Among 10 crystals that contain zinc, the search looks for one with a mean nearest-neighbour distance of 2.30 Å (within 0.01 Å). Each candidate is calculated separately with HSE06 in VASP. For every candidate, the mean atomic mass is already known. It is given in the following table.

```
candidate      structure  mean atomic mass (u)
ZnO             wurtzite                    41
Zn3CdSe4           P-4m2                    78
Zn6TeS5             P31m                    57
Mg3ZnSe2S2          Cmm2                    45
Mg3ZnTeSe2S         Amm2                    57
Zn2GaAgS4            I-4                    55
ZnAlAsSe             R3m                    62
Zn4AlGaAg2Se8       Amm2                    75
Zn2Si2AsP3            C2                    44
ZnS             P4_2/mnm                    49
```

The choice of candidates is guided by earlier results for crystals that contain zinc. In these, a higher mean atomic mass has mostly come with a larger mean nearest-neighbour distance.

For the first candidate, Zn6TeS5, the calculation gives 2.37 Å. The last result is too high, so a crystal with a lower mean atomic mass is next: ZnS, whose mean atomic mass is 49 u. It gives 2.32 Å. A linear estimate from the last two results places the target near a mean atomic mass of 46 u. The closest remaining candidate is Mg3ZnSe2S2, at 45 u. It gives 2.44 Å. Against the rule of thumb, the result moved away from the target with Mg3ZnSe2S2. The mean atomic mass does not account for everything, so the search goes on. To bring the result down, the search picks a crystal with a lower mean atomic mass: ZnO (41 u). It gives 1.98 Å. By a linear estimate from the last two results, the target corresponds to a mean atomic mass near 44 u. The closest remaining candidate is Zn2Si2AsP3 (44 u), which yields 2.29 Å. It matches the target of 2.30 Å, so the search ends here.